This search looked for the biaxial strain in the (001) plane that gave CoNi2Si6 (Immm) a density of 4.807 g/cm³, within 0.010 g/cm³. The density was calculated with PET-OMat-S, using UPET 0.3.1. We were able to run the calculations at -1.5, 0, +1.5 and +3 % and at no other settings.

The search began at +3 %, with a result of 4.739 g/cm³. At this point the value was too low. From physics, stretching a crystal usually lowers its density. Following this, 0 % was run next and gave 4.878 g/cm³. A straight line through the last two runs reached the target at about +1.5 %. The nearest available setting was +1.5 %, which gave 4.809 g/cm³. The result was within the tolerance, and the search ended here after three runs.